# Setting the volume per atom of Ti3GeO8 (Cm) by biaxial strain in the (100) plane

This memo tracks a search on Ti3GeO8 (Cm). The biaxial strain in the (100) plane is varied until the volume per atom is 11.507 Å³ within 0.020 Å³. All runs use PET-OMat-S+D3(BJ) in UPET. Runs are possible at -3, -1.5, 0, +1.5 and +3 % only.

At 0 %, the first calculation gives 11.375 Å³. The value so far is too low. Since stretching a crystal usually gives it more volume, the next setting is +3 %. It gives 11.626 Å³. The last two points, joined by a straight line, hit the target near +1.6 %. Next run: +1.5 %. Result: 11.495 Å³. This is within the tolerance. The search ends after three runs.